For WMoSe2S2 (P3m1), I look for the biaxial strain in the (0001) plane that brings the maximum zone-centre phonon frequency without LO shift to 447.88 cm⁻¹, with a tolerance of 0.80 cm⁻¹. Each run is a PBE+D3(BJ) calculation in the unnamed plane-wave code. The settings at which I am able to carry out runs are -4.5, -3, -1.5 and 0 %.

A run at −1.5 % comes first, and it yields 442.94 cm⁻¹.

The value is too low. With only one run I cannot tell in which direction to move, so I try −3 % next and obtain 448.14 cm⁻¹. With this I have reached 447.88 cm⁻¹ within the tolerance, after two runs in all.